## Determination of the pressure at which Si3GeO8 (Pmmm) attains a target minimum direct gap

We searched for the pressure that brought the minimum direct gap of Si3GeO8 (Pmmm) to 4.60 eV, within 0.03 eV, using PBE+D2 calculations performed with ABINIT 10.8.3. Prior to these calculations, the structures were relaxed with PBEsol. The grid of settings comprised 0, 5, 10 and 15 GPa only.

The search began at 0 GPa, where the value was 3.91 eV. The starting run was made at the end of the available range, and its value was too low. Only settings on one side were left, and 5 GPa was tried next. It gave 4.15 eV. The straight line through the previous two runs crossed the target at about 14.4 GPa. At 15 GPa, the setting nearest to this, the value was 4.60 eV. This was within the tolerance, and the search ended.